Search across 16 crystals of four elements. Target minimum direct gap: 3.313 eV ± 0.100 eV. Each candidate is run with r2SCAN+rVV10 in VASP. Earlier calculations supply formation energy for all candidates, listed below.

| candidate | formation energy (eV/atom) |
|---|---|
| HfGeSn2O8 (Pmm2) | -2.2375 |
| ZrHfSeS3 (P3m1) | -1.7977 |
| SnPb2Se2S (Immm) | -0.6170 |
| GeBiSbTe4 (C2/m) | -0.1486 |
| Pb4TeSe2S (Pm) | -0.6052 |
| LaYAl2O6 (P-3m1) | -3.5190 |
| AlIn2SbAs2 (Imm2) | -0.3234 |
| WMoSe2S2 (Pm) | -0.8422 |
| Na2NbSbO6 (R-3) | -2.2931 |
| WMoTe2S2 (P3m1) | -0.5385 |
| Ba2ZrTiO6 (P4mm) | -3.6267 |
| MgCdPb2O4 (P4mm) | -1.5342 |
| SrSnBr2O2 (P4mm) | -1.9168 |
| InGe2SbTe5 (P3m1) | -0.1532 |
| BiSb3Te2Se4 (Cm) | -0.2664 |
| GeBi2Sb2S7 (P3m1) | -0.3536 |

Among crystals of four elements, earlier results link a higher formation energy to a smaller minimum direct gap in most cases. The search uses this to pick the next candidate.

First candidate: WMoTe2S2. Minimum direct gap: 1.362 eV.

The result is below target, so Na2NbSbO6, with a lower formation energy of -2.2931 eV/atom, is next. It gives 3.369 eV.

The result is close enough to 3.313 eV, so this crystal is the one. Search finished.